# Determination of the strain along [0001] under uniaxial stress required for a target uniaxial stress in AlCuO2 (R-3m)

The strain along [0001] under uniaxial stress at which the uniaxial stress of AlCuO2 (R-3m) reaches 6.18 GPa, within 2.00 GPa, was determined from rigid-ion Morse calculations performed with LAMMPS 22 Jul 2025. The search is limited to the values -2, -1, +1 and +2 %, at which calculations can be performed.

The search was started at −2 %, where −16.60 GPa was found.

The value obtained so far was too low. Since more stretching needs more tensile stress, the search moved to −1 %, which gave −7.92 GPa.

From a straight line through the two most recent points, the target is expected at about +0.6 %. The run at +1 %, the nearest available setting, yielded 7.34 GPa.

The target of 6.18 GPa is thus met within the tolerance, and the search was concluded after three runs.